Calculations with PBEsol in VASP 6.6.1 are used to find the strain along [0001] under uniaxial stress at which the mean nearest-neighbour distance of Mg4Zn3O7 (R-3m) equals 2.1147 Å within 0.0004 Å. The choice is limited to 0, +0.75, +1.5 and +2.25 %, since calculations are possible at these settings and at no others.

The search begins at 0 %, with a result of 2.1091 Å.

It is known that stretching a crystal usually moves its atoms apart. Because the current value is too low, the next run used +1.5 % and obtained 2.1147 Å.

This is within the tolerance. The search is complete after two runs.